## Screening films with (100) faces for a crystal with a given ionisation energy

The aim is to find which of 11 films with (100) faces has an ionisation energy of 6.502 eV within 0.100 eV. Calculations with HSE06@PBE in GPAW treat the candidates one after the other. A preceding relaxation with r2SCAN provides the crystal structures used here.

We list the band gap of all candidates, taken from earlier calculations, in the table below.

```
candidate        crystal structure    film  band gap (eV)
InAlN2(100)                 Pna2_1   8.6 Å            2.1
Cd3Se2S(100)                  Imm2   4.3 Å            2.8
Zn2CdS3(100)                Cmc2_1  11.9 Å            3.3
GeO2(100)                   rutile   6.6 Å            4.1
GaInAg2Se4(100)                I-4  12.0 Å            1.3
NaSbO3(100)                   Pnma   8.2 Å            2.6
BSbO4(100)                     I-4   9.6 Å            4.5
Ga2In3P5(100)                   C2  18.0 Å            1.8
AlInAsP(100)                Pmn2_1   6.1 Å            1.3
CsCSN(100)                    Pnma   4.0 Å            5.2
AlIn2Sb3(100)                I-4m2   4.6 Å            1.6
```

For films with (100) faces, a larger band gap mostly goes with a higher ionisation energy in earlier results. We use this trend to choose the next candidate.

The search begins with GaInAg2Se4(100), which yields 6.324 eV. Since the result is too low, the next candidate has a larger band gap. AlIn2Sb3(100) (1.6 eV) gives 5.156 eV. Contrary to the rule of thumb, AlIn2Sb3(100) takes the value further from the target. The band gap evidently does not decide the outcome alone, and the search goes on. Since the result is too low, the next candidate has a larger band gap. Cd3Se2S(100) (2.8 eV) gives 6.410 eV. The value matches the target of 6.502 eV within the tolerance, so this crystal ends the search after three runs.